Below, 13 films that contain antimony are examined one at a time until one has a surface energy within 0.05 J/m² of 0.35 J/m². Each surface energy is calculated with PBEsol in VASP.

Earlier calculations give the mean nearest-neighbour distance for every candidate, as shown in the following table.

| candidate | crystal structure | film | mean nearest-neighbour distance (Å) |
|---|---|---|---|
| Sb2Te2Se(010) | C2/m | 8.4 Å | 2.7160 |
| InAlSb2(110) | I-42d | 9.0 Å | 2.7022 |
| TiSb2(101) | I4/mcm | 6.5 Å | 2.7599 |
| ReSb4(010) | P-1 | 19.4 Å | 2.6311 |
| FeSb(10-10) | NiAs type | 10.3 Å | 2.5124 |
| Al2SbP(11-20) | R3m | 6.2 Å | 2.4255 |
| InPt4Sb(010) | C2/m | 4.0 Å | 2.5426 |
| In5SbP4(11-20) | R3m | 6.4 Å | 2.5615 |
| Ni3Sn2Sb2(001) | C2/m | 10.2 Å | 2.5423 |
| Na6BiSb(11-20) | P-6m2 | 5.4 Å | 3.0679 |
| Ga3SbAs2(11-20) | P3m1 | 6.2 Å | 2.4808 |
| MnCo2Sb(110) | Heusler | 4.2 Å | 2.4315 |
| NiSnSb2(11-20) | R3m | 8.4 Å | 2.5474 |

We rely on a trend seen in earlier results for films that contain antimony. Those with a larger mean nearest-neighbour distance mostly have a lower surface energy.

The first candidate is InPt4Sb(010), whose surface energy comes out at 1.55 J/m². The value is too high, which points to a larger mean nearest-neighbour distance. The next choice, TiSb2(101) at 2.7599 Å, yields 1.09 J/m². Since the result exceeds the target, the next choice is Na6BiSb(11-20), whose mean nearest-neighbour distance of 3.0679 Å is larger. It yields 0.30 J/m². So this is the crystal that was looked for, and no further candidates need to be checked.